Target band gap among crystals of space group Pm

Target: a band gap of 0.84 eV ± 0.10 eV, sought among 13 crystals of space group Pm. Each candidate is a separate HSE06@PBE calculation in GPAW. Before these calculations, all geometries had been optimised using rev-vdW-DF2.

Known values of mean atomic mass for all candidates:

```
candidate,mean atomic mass (u)
MoSiAs2O8,33
WMo3Se4S4,76
Ge3PbTeSe2S,93
WMoO6,47
SiAs2TeO8,36
Ge2Sn6Te2Se5S,96
Ge4S3O,50
Ge3PbTe2SeS,99
Ge7SnSe5S3,70
Ge3SnAsS2Cl,64
WTeS,114
Ge8Te4Se3S,85
W4Te5Se3,134
```

For crystals of space group Pm, earlier results link a higher mean atomic mass to a smaller band gap in most cases, so candidates were chosen with this in mind.

Starting with Ge4S3O, the calculated band gap is 1.45 eV. To bring the value down, a candidate with a higher mean atomic mass is needed. Ge3SnAsS2Cl, whose mean atomic mass is 64 u, gives 0.84 eV. That matches 0.84 eV closely enough, so the search stops after two runs.